Among 10 crystals of space group R3m that contain tellurium, we want the one that reaches a band gap of 0.69 eV, within 0.04 eV. We compute the band gap with r2SCAN+D4 in VASP 6.6.1, one crystal after another.

Here is the mean nearest-neighbour distance for each candidate, taken from earlier calculations.

```json
[
  {"candidate": "Hg4Te3Se", "mean nearest-neighbour distance (Å)": 2.7723},
  {"candidate": "Cd2TeSe", "mean nearest-neighbour distance (Å)": 2.6955},
  {"candidate": "GaSbTe2Se", "mean nearest-neighbour distance (Å)": 2.8379},
  {"candidate": "GaTe", "mean nearest-neighbour distance (Å)": 2.5476},
  {"candidate": "ZnCdTe2", "mean nearest-neighbour distance (Å)": 2.6862},
  {"candidate": "InBiTe3", "mean nearest-neighbour distance (Å)": 3.0040},
  {"candidate": "BiSbTe3", "mean nearest-neighbour distance (Å)": 3.0628},
  {"candidate": "Zn2Cd2Te3Se", "mean nearest-neighbour distance (Å)": 2.6167},
  {"candidate": "BiSbTe2Se", "mean nearest-neighbour distance (Å)": 3.0162},
  {"candidate": "Sb2TeS2", "mean nearest-neighbour distance (Å)": 2.8178}
]
```

Among crystals of space group R3m that contain tellurium, a larger mean nearest-neighbour distance mostly goes with a smaller band gap, judging by earlier results. That guides our choice here.

We try ZnCdTe2 first and find 1.26 eV. Too high. We move to a larger mean nearest-neighbour distance and take InBiTe3, whose mean nearest-neighbour distance is 3.0040 Å. It gives 0.37 eV. A straight line through the last two results aims at a mean nearest-neighbour distance near 2.8897 Å. So we run GaSbTe2Se, whose mean nearest-neighbour distance of 2.8379 Å is the closest left, and get 0.00 eV. The rule of thumb fails for GaSbTe2Se, whose result moves away from the target. We note that mean nearest-neighbour distance isn't all that counts and keep going. Since we're below the target, we try Cd2TeSe, with its smaller mean nearest-neighbour distance of 2.6955 Å. It gives 0.65 eV. This crystal fits 0.69 eV, and the search ends here after four runs.